Among 11 crystals of space group P3m1, one with a volume per atom of 32.9 Å³ to within 0.5 Å³ is sought. Candidates are calculated one after another, using r2SCAN in the unnamed plane-wave code. The candidates and their known mean atomic mass are listed below.

```
candidate	mean atomic mass (u)
Ga5InAs6	76.1
AuPdSiSb	113.3
In3NiCu	93.3
AlCu	45.3
Ta3NbC2	110.0
SiGe3	61.5
AlGaAg2S4	55.1
ZnPbTeSe	119.8
Sc4AlBN6	25.1
ZrHfRuN3	68.8
TiTaSi2C4	41.6
```

Among crystals of space group P3m1, a higher mean atomic mass has in earlier results mostly gone with a larger volume per atom, and the choice is made accordingly.

1. Ga5InAs6 is calculated first. Its volume per atom is 23.7 Å³.
2. Since the value falls short of the target, the search moves to a higher mean atomic mass and takes ZnPbTeSe (119.8 u). Its result is 32.8 Å³.

The value is within the tolerance of the target, so this is the crystal that was looked for, and two runs were needed.